Selecting a crystal with a target maximum zone-centre phonon frequency without LO shift from crystals that contain zinc

To identify a crystal with a maximum zone-centre phonon frequency without LO shift of 398 cm⁻¹ (tolerance 6 cm⁻¹) among 13 crystals that contain zinc, Stillinger-Weber calculations were run in LAMMPS 22 Jul 2025 for one candidate at a time.

For all candidates, the mean atomic mass had been determined previously. The values are listed below.

| candidate | structure | mean atomic mass (u) |
|---|---|---|
| Zn3Te2Se | P6_3mc | 88 |
| Zn2CdHgS4 | P3m1 | 72 |
| ZnHgSeS | Pmm2 | 94 |
| Zn4HgTe2Se3 | R3m | 95 |
| Zn5HgSe2S4 | Cm | 68 |
| Zn3CdTe2Se2 | P-4m2 | 90 |
| Zn2Cd2Te2SeS | P3m1 | 90 |
| Zn2CdHg2Te5 | Cm | 128 |
| Zn3Cd2SeS4 | R3m | 63 |
| Zn4Hg4Se3S5 | Cm | 91 |
| ZnHg3SeS3 | Pm | 105 |
| ZnHgSe2 | R3m | 106 |
| Zn3Cd3Se5S | P3m1 | 80 |

Earlier results for crystals that contain zinc had shown a tendency for those with a higher mean atomic mass to have a lower maximum zone-centre phonon frequency without LO shift, and the search made use of this.

A first calculation for ZnHgSeS yielded a maximum zone-centre phonon frequency without LO shift of 424 cm⁻¹.

Since the value exceeded the target, the next candidate had a higher mean atomic mass. This was ZnHg3SeS3 (105 u), which gave 414 cm⁻¹.

The straight line through the previous two results reached the target at a mean atomic mass of about 123 u. Among those left, Zn2CdHg2Te5 was nearest, at 128 u, and its result was 265 cm⁻¹.

From the last two results, a straight line indicated a mean atomic mass of about 107 u. Of the crystals not yet calculated, ZnHgSe2 (106 u) was closest and gave 317 cm⁻¹.

The search ended without a match. From the results obtained and the rule that guided the search, the mean atomic mass of the wanted crystal was expected to lie between 105 u and 106 u, but none of the untried candidates fell in that range. The closest result was that of ZnHg3SeS3, at 414 cm⁻¹.